# Choosing the biaxial strain in the (111) plane for a target minimum direct gap in AlN (zinc blende)

We want to know at what biaxial strain in the (111) plane the minimum direct gap of AlN (zinc blende) comes to 4.359 eV, give or take 0.030 eV. To find out, we run r2SCAN in the unnamed plane-wave code. Calculations are limited to this set: -2, -1, 0, +1 and +2 %.

Our starting point is 0 %, with a result of 4.842 eV. The value is above the target, but from a single run we cannot tell the direction. A second run at −1 % gives 4.952 eV.

The last step went the wrong way, so we try +2 %, on the other side. That gives 4.380 eV. This value is close enough to the target, and we stop after three runs.